Which of 15 crystals that contain tungsten reaches a density of states near the Fermi level of 0.315 states/eV per atom, within 0.030 states/eV per atom? To answer this, I computed the density of states near the Fermi level of one candidate at a time with TPSS in VASP 6.6.1. Before these calculations, I had relaxed all structures with r2SCAN. The following table lists the mean atomic mass, already known for every candidate.

| candidate | mean atomic mass (u) |
|---|---|
| WC (P6_3mc) | 97.93 |
| PdWGe (P4/nmm) | 120.96 |
| Zr2W3Si4 (C2/m) | 94.03 |
| TaNb2Ru2W (P4mm) | 125.46 |
| NbWAs2P2 (Cm) | 81.42 |
| WMoSbP3 (Cm) | 82.41 |
| WMoSi3Ge (Amm2) | 72.78 |
| TaW2N3 (R32) | 98.44 |
| Sr2CuWO6 (I4/m) | 51.86 |
| TlW2BiO6 (Pmm2) | 87.70 |
| Ti4WC2N3 (R3m) | 44.14 |
| TaCo6W (P4/mmm) | 89.80 |
| CoWPb2O6 (Fm-3m) | 75.32 |
| W3Mo (Cmcm) | 161.87 |
| ZrTa2W2C5 (Imm2) | 88.09 |

The choice of candidates was guided by earlier results for crystals that contain tungsten, in which a higher mean atomic mass was mostly accompanied by a higher density of states near the Fermi level.

I began with Zr2W3Si4 and found a density of states near the Fermi level of 0.555 states/eV per atom.

The value exceeds the target. I therefore chose a candidate with a lower mean atomic mass, namely Sr2CuWO6 (51.86 u), and obtained 0.300 states/eV per atom.

This agrees with 0.315 states/eV per atom within the tolerance, so no further candidates needed to be examined.